Finding the pressure that sets the lattice parameter a of HgI (I4/mmm)

The question is at which pressure the lattice parameter a of HgI (I4/mmm) reaches 4.65 Å, within 0.01 Å. Calculations with r2SCAN+D3(BJ) in VASP answer it. Runs are available only at 0, 1, 2 and 3 GPa.

At 0 GPa, the first run gives 4.94 Å. So far the result is too high. Because pressure usually shortens the lattice parameters, the search moved to 1 GPa. That run gave 4.81 Å. A linear estimate from the last two runs puts the target near 2.2 GPa. The closest setting is 2 GPa, which gives 4.72 Å. A straight line through the last two runs reaches the target at about 2.8 GPa. The nearest available setting is 3 GPa. It gives 4.65 Å. This value lies close enough to the target of 4.65 Å. The search is complete.